### Finding the pressure that gives Co4NiGe (P-6m2) a chosen mean nearest-neighbour distance

The task: find the pressure at which Co4NiGe (P-6m2) has a mean nearest-neighbour distance of 2.303 Å, within 0.002 Å. We calculate with PET-OMat-S in UPET 0.3.1. We treat the settings as a discrete list: 0, 2.5, 5 and 7.5 GPa. A run at any value outside this list is not possible.

A first calculation at 0 GPa gives 2.324 Å. So far the result is too high. We know that pressure usually brings the atoms closer together. This points us to 2.5 GPa, and the run there gives 2.315 Å. A linear estimate from the last two runs points to about 5.8 GPa. We run at 5 GPa, the closest setting we have, and get 2.306 Å. The direction is right and the step too short, so we continue to 7.5 GPa and obtain 2.298 Å. No available setting meets the tolerance. The target of 2.303 Å falls between 5 GPa and 7.5 GPa, of which 5 GPa comes closer with 2.306 Å. Interpolating linearly between them, we expect the target at roughly 5.9 GPa.